To find which of 8 films that contain silicon reached a net spin moment per atom of 0.147 μB, within 0.008 μB, candidates were calculated singly with LDA in GPAW. The calculations started from structures that had already been relaxed with PBEsol.

For each candidate, the density of states near the Fermi level was known from previous calculations. These values are collected in the following table.

```
candidate           crystal structure                    film  DOS within 0.2 eV of the Fermi level (states/eV per atom)
V2W5Si5Ge3(100)                     –   8 Å, V at the surface                                                       0.75
TiVSiGe(100)                        –   7 Å, V at the surface                                                       0.85
TiVSi2(100)                         –   7 Å, V at the surface                                                       0.92
CoRuSi2(100)                     P2_1                   9.1 Å                                                       0.49
VCo2Si3(111)                        –  12 Å, V at the surface                                                       0.45
Co4SiGe(010)                   P2_1/m                   5.6 Å                                                       1.32
Ta2NbV2Si2Ge2(001)                  –  13 Å, V at the surface                                                       0.99
VSi2(0001)                          –  10 Å, V at the surface                                                       0.82
```

This rule held for films that contain silicon in earlier results: those with a higher density of states near the Fermi level mostly had a larger net spin moment per atom. It shaped the order of the search.

The search began with TiVSi2(100), which gave 0.000 μB. The value was too low, pointing to a higher density of states near the Fermi level. The next candidate, Ta2NbV2Si2Ge2(001) with 0.99 states/eV per atom, gave 0.123 μB. The result fell short, so a crystal with a higher density of states near the Fermi level came next. Co4SiGe(010), at 1.32 states/eV per atom, gave 0.589 μB. That was where the search stopped. Both the earlier results and the guiding rule pointed to a density of states near the Fermi level between 0.99 states/eV per atom and 1.32 states/eV per atom, but none of the remaining candidates sat in that window. Ta2NbV2Si2Ge2(001) had come closest, at 0.123 μB.